Calculations with PBE in CP2K 2026.2 were run for TiAl3 (I4/mmm) to find the biaxial strain in the (001) plane giving a volume per atom of 16.004 Å³, within 0.040 Å³. The available settings were -0.75, 0, +0.75 and +1.5 %, and no runs were made at other values.

We started at 0 %, which gave 15.925 Å³.

The result was too low, and it is known that stretching a crystal usually gives it more volume. The search therefore moved to +0.75 %, which gave 16.115 Å³. The target of 16.004 Å³ lay between the results for 0 % and +0.75 %, but neither came within the tolerance. The closest was 0 %, with 15.925 Å³. A straight line between the two results reached the target at about +0.31 %.